The effective electron mass of crystals that contain indium: a screening for a specified value

Among 11 crystals that contain indium, a crystal with an effective electron mass of 0.358 mₑ, within 0.010 mₑ, is sought. Candidates are calculated one after another with PBEsol, using Quantum ESPRESSO.

Earlier calculations provide the band gap for every candidate. These values are given in the following table.

```
candidate   structure  band gap (eV)
ScAlIn2N4        P3m1            1.0
Al2Ga3InN6         R3            2.0
Sc3InN4          Pmm2            1.4
Al3GaInP5        Imm2            1.3
GaIn3P4         P-43m            0.8
InAsO4         I4_1/a            1.5
ScAlIn2As4       P3m1            0.5
TaInPb2O6        I4/m            2.2
GaInCdSe4         I-4            1.0
SrIn2Se4         Cccm            1.6
AlGa3In2P6       P3m1            0.8
```

Earlier results show a trend for crystals that contain indium: those with a larger band gap mostly have a larger effective electron mass. Candidates are chosen with this in mind. The search starts with Sc3InN4, for which the calculation gives 0.783 mₑ. Because the result lies above the target, the choice falls on a crystal with a smaller band gap, namely ScAlIn2As4 (0.5 eV). The calculated value is 0.074 mₑ. Because the result lies below the target, the choice falls on a crystal with a larger band gap, namely Al3GaInP5 (1.3 eV). The calculated value is 0.365 mₑ. This crystal is therefore the one sought, and the search ends here.